### Biaxial strain in the plane normal to [001] required for a target volume per atom in ZnF2 (rutile)

For ZnF2 (rutile), the biaxial strain in the plane normal to [001] is sought at which the volume per atom equals 12.27 Å³ to within 0.02 Å³. The runs are done with PBE in the unnamed plane-wave code. The available settings are limited to 0, +0.6, +1.2, +1.8, +2.4 and +3 %.

Starting at 0 % gives a value of 12.20 Å³. So far the value was too low. The next setting, +0.6 %, lies on the side indicated by the fact that stretching a crystal usually gives it more volume. Its result was 12.28 Å³.

This lies within the tolerance of the target, so the search ends. Exactly 12.27 Å³ would follow at about +0.525 %, by interpolation between the runs.